### Matching a required density within a set of crystals of space group Fd-3m that contain oxygen

This record covers a search among 12 crystals of space group Fd-3m that contain oxygen for a density of 6.95 g/cm³ within 0.10 g/cm³. The density of each candidate was calculated individually, using PBEsol in VASP 6.6.1.

The table below gives the known mean atomic mass for every candidate.

| candidate | mean atomic mass (u) |
|---|---|
| AgPO3 | 37.37 |
| La2Pt2O7 | 70.91 |
| NaAlO2 | 20.49 |
| Sn2Sb2O7 | 53.90 |
| La2Hf2O7 | 67.89 |
| TaTlO3 | 86.67 |
| Cd2Ru2O7 | 49.00 |
| Sn2Bi2O7 | 69.76 |
| RbOs2O6 | 62.44 |
| Os2As2O7 | 58.39 |
| Si2Bi2O7 | 53.28 |
| Y2Hf2O7 | 58.80 |

Previous results for crystals of space group Fd-3m that contain oxygen had shown that a higher mean atomic mass was mostly accompanied by a higher density, and the next pick was based on this.

The initial candidate, Y2Hf2O7, yielded a density of 7.67 g/cm³. To bring the value down, a lower mean atomic mass was needed. Si2Bi2O7, at 53.28 u, was calculated and returned 8.08 g/cm³. The result for Si2Bi2O7 moved away from the target, contrary to the rule of thumb, so the mean atomic mass was not all that counted. The search continued. With the result too high, the search moved to a lower mean atomic mass: Cd2Ru2O7 (49.00 u), which gave 6.97 g/cm³. This crystal satisfied the criterion, and the search was closed.